Problem: at which biaxial strain in the (010) plane does the volume per atom of ZrTi2Pb3O9 (Pm) reach 13.68 Å³, within 0.03 Å³? Calculations with PBEsol in VASP 6.6.1 answer this. Only the following settings are available: 0, +1, +2 and +3 %.

To begin, 0 % is tried, giving 13.17 Å³.

The value so far is too low. Since stretching a crystal usually gives it more volume, the next setting is +1 %, which gives 13.35 Å³.

The straight line through the last two points meets the target near +2.8 %. Next, then, is +3 %, with 13.68 Å³.

This is within the tolerance, so the search ends here.